For Cd2HgO3 (R-3m), I searched for the share of Cd replaced by Zn that gives a lattice parameter a of 3.3704 Å within 0.0100 Å, using calculations with HSE06 in the unnamed code. Runs were possible only at 0, 25, 50 and 100 %, so I had to choose from these values.

At 50 %, where I began, the value came out as 3.2578 Å.

Since the result was too low and a single run did not show the direction, I ran a second calculation at 0 %, which gave 3.4366 Å.

The straight line through the two most recent points meets the target at about 19 %, so I chose 25 % as the nearest possible setting. This gave 3.3692 Å.

Because this result is within the tolerance of the target, I did not need any further runs.

The table below lists all of my runs in the order I made them.

<table>
<tr><th>share replaced (%)</th><th>a (Å)</th></tr>
<tr><td>50</td><td>3.2578</td></tr>
<tr><td>0</td><td>3.4366</td></tr>
<tr><td>25</td><td>3.3692</td></tr>
</table>